**Search for a target density among crystals of space group Pmmn**

Among 8 crystals of space group Pmmn, the one with a density of 5.5 g/cm³, within 0.2 g/cm³, is sought. Candidates are calculated one after another with PBE, using VASP.

The following table gives the known mean atomic mass of every candidate.

| candidate | mean atomic mass (u) |
|---|---|
| Cu2BrF | 56.5 |
| ZrHfSi2 | 81.5 |
| Y4AlInN6 | 48.5 |
| HfTaN2 | 96.9 |
| Pb2SeS | 131.4 |
| ZrTiGe2 | 71.1 |
| RbNa2BO3 | 27.2 |
| HfVN2 | 64.4 |

Among crystals of space group Pmmn, earlier calculations indicate that those with a higher mean atomic mass generally also have a higher density, and the selection was made on this basis.

For the first candidate, ZrHfSi2, the density comes out as 7.5 g/cm³. The value exceeds the target. The next candidate therefore has a lower mean atomic mass: Cu2BrF, at 56.5 u, which gives 6.0 g/cm³. By a straight line through the last two points, the target corresponds to a mean atomic mass of about 48.2 u. Y4AlInN6, with 48.5 u, is the closest of the remaining crystals and gives 5.9 g/cm³. Since the result is too high, RbNa2BO3 is chosen next for its lower mean atomic mass of 27.2 u. Its calculated value is 3.2 g/cm³. The search ended without a result. On the evidence of the computed values and the rule that guided the selection, the sought crystal would have a mean atomic mass between 27.2 u and 48.5 u, but none of the remaining untried candidates falls within that range. The closest value obtained was that of Y4AlInN6, at 5.9 g/cm³.